The strain along [010] under uniaxial stress that gives Bi2S3 (Pnma) a chosen volume per atom

At which strain along [010] under uniaxial stress does the volume per atom of Bi2S3 (Pnma) come to 24.216 Å³, within 0.020 Å³? Calculations with PBE+D3(BJ) in GPAW 26.7.0 answer this. Only the settings -2, -1, 0, +1 and +2 % are available for this search.

The search begins at -2 %, which yields 24.070 Å³. The current value is too low. It is known that stretching a crystal usually gives it more volume. This points the search to 0 %, and the run there gives 24.225 Å³. This lies within the tolerance, so the search stops here.